Selection of a crystal with a chosen minimum direct gap from crystals of four elements

Among 12 crystals of four elements, one is sought whose minimum direct gap equals 0.67 eV to within 0.10 eV. Candidates are calculated one by one with LDA in the unnamed plane-wave code. Earlier calculations provide the following formation energy for the candidates.

| candidate | formation energy (eV/atom) |
|---|---|
| SrZr2PbO6 (Pmm2) | −3.19 |
| Cs2CdPbBr6 (Pmm2) | −1.50 |
| Cs2RbTaSe8 (I-42m) | −0.73 |
| Li2BiSbO6 (P4/m) | −1.53 |
| Y2ScInN4 (R-3m) | −1.56 |
| Ba2YNbO6 (Fm-3m) | −3.47 |
| ScInCdO4 (R3m) | −2.34 |
| Zn2HgSeS2 (Cm) | −0.62 |
| La2YScO6 (Cm) | −3.73 |
| SrCaSn2O6 (I-42m) | −2.56 |
| LuYAl2O6 (I-42m) | −3.65 |
| SiGeN2O (P2_1) | −1.39 |

For crystals of four elements, earlier results indicate that the minimum direct gap is mostly smaller where the formation energy is higher. This serves as a guide. SiGeN2O is calculated first and gives a minimum direct gap of 3.98 eV. The value lies above the target. Next comes Zn2HgSeS2, which has a higher formation energy, namely −0.62 eV/atom, and gives 0.69 eV. This crystal is the one sought, and the search ends.